### Search for a target minimum direct gap among crystals that contain selenium

We looked for a minimum direct gap of 2.087 eV, within 0.070 eV, among 14 crystals that contain selenium. One candidate at a time was calculated with PBE in VASP. Before these calculations, the structures were relaxed with PBEsol, which is a different method. The candidates and their known mean atomic mass are listed below.

| candidate | structure | mean atomic mass (u) |
|---|---|---|
| Pb4SeS3 | R-3m | 125.49 |
| NaHfCuSe3 | Pnma | 83.66 |
| SrLi4Se2I2 | P4/mmm | 58.57 |
| In2HgSe4 | Aem2 | 106.59 |
| Zn4TeSe2S | Pm | 72.39 |
| Pb6SeS5 | C2/m | 123.54 |
| MgCdSe2 | P3m1 | 73.66 |
| RbK3Na4Se4 | P-43m | 50.88 |
| Ge5Te4Se | R3m | 95.25 |
| InTlTeSe | Ima2 | 131.44 |
| Cu4SeO | P-43m | 58.19 |
| ZrHf3Se8 | Amm2 | 104.87 |
| GeSnSeS | R3m | 75.59 |
| Cd8SeS7 | P3m1 | 75.17 |

Among crystals that contain selenium, a higher mean atomic mass mostly goes with a smaller minimum direct gap, according to earlier results. We use this to guide the search.

For the first candidate, GeSnSeS, the minimum direct gap came out as 0.177 eV. With the result below the target, we turned to RbK3Na4Se4, whose mean atomic mass of 50.88 u is lower. It yielded 2.080 eV. It is therefore the crystal that was looked for. The search required two runs.